# Finding the pressure that gives BaO (NiAs type) a target effective electron mass

The question addressed here is what pressure gives BaO (NiAs type) an effective electron mass of 0.50 mₑ, to within 0.01 mₑ. Each step is a calculation with PBEsol, carried out in FLEUR MaX-R8.1. The crystal structures had been relaxed beforehand with HSE06, not with the method used for these calculations. The available settings are limited to 0, 4, 8, 12 and 16 GPa.

A first calculation at 0 GPa returns 0.55 mₑ. The first run used a setting at one end of the available range, and its value was too high. Only settings on one side therefore remain, and the next is 4 GPa, which gives 0.52 mₑ. Drawing a straight line through the last two results puts the target near 6.7 GPa. At 8 GPa, the nearest setting available, the value is 0.50 mₑ. That lies close enough to 0.50 mₑ, and the search stops after three runs.

Below is a complete list of the runs described in this section, in chronological order.

| pressure (GPa) | electron mass (mₑ) |
|---|---|
| 0 | 0.55 |
| 4 | 0.52 |
| 8 | 0.50 |